Our aim is to find the biaxial strain in the (001) plane at which Ca2CuCl2O2 (I4/mmm) has a volume per atom of 15.844 Å³, within 0.030 Å³. To this end we carry out a series of PET-OMAD-S calculations in UPET 0.3.1. The only settings at which we can run the calculation are -2.4, -1.2, 0, +1.2 and +2.4 %.

Starting at -1.2 %, we obtain 15.543 Å³.

To correct a value that is too low, we use the fact that stretching a crystal usually gives it more volume. It points to 0 % as the next setting, for which we find 15.614 Å³.

That step moved the right way yet fell short, so the next run is at +2.4 %, further along, and it yields 15.911 Å³.

Since the target falls between the values found at 0 % and +2.4 %, the next run is at +1.2 %, in between, and it yields 15.746 Å³.

The neighbouring settings +1.2 % and +2.4 % give results on either side of the target of 15.844 Å³, yet neither falls within the tolerance. The closer of the two is +2.4 %, with 15.911 Å³, and a straight line between the two results would reach the target at about +1.9 %.

The table below collects all of the runs just described, listed in the order in which they were carried out.

```
strain (%)  volume per atom (Å³)
-1.2                      15.543
0                         15.614
2.4                       15.911
1.2                       15.746
```